## Finding the pressure that gives SrPbP (P-6m2) a desired mean nearest-neighbour distance

At which pressure does the mean nearest-neighbour distance of SrPbP (P-6m2) come to 2.9990 Å, within a tolerance of 0.0050 Å? To answer this, a series of PET-OMat-S calculations was run in UPET. Calculations are available only at 0, 2, 4 and 6 GPa, so the answer can be given only in terms of these settings.

The search begins at 0 GPa, where the calculation yields 3.0699 Å. The present value is too high. Given that pressure usually brings the atoms closer together, the appropriate step is towards 2 GPa, and the run at that setting returned 3.0314 Å. Drawing a straight line through the two most recent runs places the target at roughly 3.7 GPa, so the next run is made at the nearest available setting, 4 GPa, and gives 2.9999 Å. The result is thus within the tolerance, which concludes the search after three runs.

The complete sequence of runs set out above is given in the table below, from the first calculation to the last.

```
pressure (GPa)  mean nearest-neighbour distance (Å)
0                                            3.0699
2                                            3.0314
4                                            2.9999
```